# Selecting among films that contain hydrogen by ionisation energy

Using HSE06@PBE in GPAW, the ionisation energy was computed candidate by candidate to find, among 10 films that contain hydrogen, one at 5.6 eV within 0.1 eV. The crystal structures had been relaxed with PBEsol before these calculations.

For each candidate, the band gap had been obtained in earlier calculations. These values are shown below.

```
candidate         crystal structure                              film  band gap (eV)
Mg3H2Br2Cl2(100)                  –            7 Å, Br at the surface            5.4
NaH(001)                  rock salt                             7.2 Å            4.1
NaHO(010)                    P2_1/m                             8.4 Å            4.3
YHSe(11-20)                   P-6m2                             3.8 Å            2.0
Si4H(111)                         –  13 Å, H-capped, H at the surface            1.6
Sr2MgH6(10-10)                    –             9 Å, H at the surface            2.4
NaLi2H3(10-10)                P-3m1                             7.9 Å            3.0
Na2LiH3S3(100)                    –           11 Å, Li at the surface            4.2
Ca2HN(11-20)                  P-3m1                            10.4 Å            1.7
Rb4HCl3(110)                 P4/mmm                            12.9 Å            3.9
```

For films that contain hydrogen, earlier results indicated that the ionisation energy was mostly higher when the band gap was larger. The choice of candidates followed this trend.

First, 5.1 eV was obtained for Si4H(111). To raise the result, we selected Ca2HN(11-20), whose band gap of 1.7 eV was larger, and obtained 3.2 eV. Contrary to the guiding tendency, the result for Ca2HN(11-20) moved away from the target. Factors other than the band gap evidently played a role, and the search continued. As the result was too low, Rb4HCl3(110) followed, with a larger band gap of 3.9 eV. It gave 4.7 eV. From a straight line through the two latest results, the target was expected near a band gap of 5.2 eV. We therefore calculated Mg3H2Br2Cl2(100), with 5.4 eV, and obtained 8.1 eV. Drawing a straight line through the last two results gave an estimated band gap of about 4.3 eV. The closest remaining candidate was NaHO(010), with 4.3 eV, which gave 5.6 eV. This value fell within the tolerance, so the crystal was accepted and the search was concluded.